Which pressure brings the minimum direct gap of ZnPbSeS (P3m1) to its target value

At what pressure does the minimum direct gap of ZnPbSeS (P3m1) come to 1.49 eV, within 0.01 eV? To answer this, we ran calculations with HSE06@PBE in GPAW 26.7.0 at a sequence of settings. The geometries entering these calculations come from an earlier relaxation with PBE. Our runs are restricted to 0, 2, 4 and 6 GPa, which means any answer must come from among these points.

We began at 4 GPa and obtained 1.52 eV. Since the value was above the target and one run alone gave no indication of direction, we tried 0 GPa next and obtained 1.62 eV.

Drawing a straight line through the two most recent results puts the target near 5.2 GPa. We therefore chose 6 GPa, which is as close as the settings allow, and found 1.47 eV. The search ended without a setting that meets the tolerance. The target of 1.49 eV lies between the results for the neighbouring settings 4 GPa and 6 GPa, but neither comes close enough, and the nearer of the two is 6 GPa with 1.47 eV. A straight line between the two results reaches the target at about 5.2 GPa.